Among 12 crystals that contain oxygen, a crystal with a volume per atom of 10.29 Å³ within 0.40 Å³ is sought. The volume per atom is calculated for one candidate at a time, with PBEsol in the unnamed code.

Known values of mean atomic mass for all candidates are given in the following table.

| candidate | structure | mean atomic mass (u) |
|---|---|---|
| BaAg2O2 | I4_1/amd | 77.0 |
| CaGeO3 | cubic perovskite | 32.1 |
| MgAl2SnO6 | R32 | 29.3 |
| Sc6O | P-31m | 40.8 |
| Mg2CdCu3O6 | R32 | 37.3 |
| MgPb2TeO6 | Fm-3m | 66.2 |
| Y4S5O | P2_12_12 | 53.2 |
| Mg5Zn3O8 | R3m | 27.9 |
| K3NaSe2O8 | P-3m1 | 30.4 |
| LuYAl2O6 | P4/mmm | 41.4 |
| TiGeO3 | P4mm | 33.7 |
| Zn2AlAgSO3 | Cm | 43.2 |

For crystals that contain oxygen, earlier results indicate that the volume per atom is mostly larger where the mean atomic mass is higher. Candidates are chosen accordingly.

The search starts with Sc6O, which gives 20.14 Å³. A lower mean atomic mass is sought because the last value is too high. The candidate Mg5Zn3O8 (27.9 u) is taken and gives 9.49 Å³. The last two results, joined by a straight line, point to a mean atomic mass of about 28.9 u. The candidate MgAl2SnO6, with 29.3 u, lies closest and gives 9.57 Å³. A higher mean atomic mass is sought because the last value is too low. The candidate CaGeO3 (32.1 u) is taken and gives 10.45 Å³. The target of 10.29 Å³ is met, so this is the crystal that was looked for.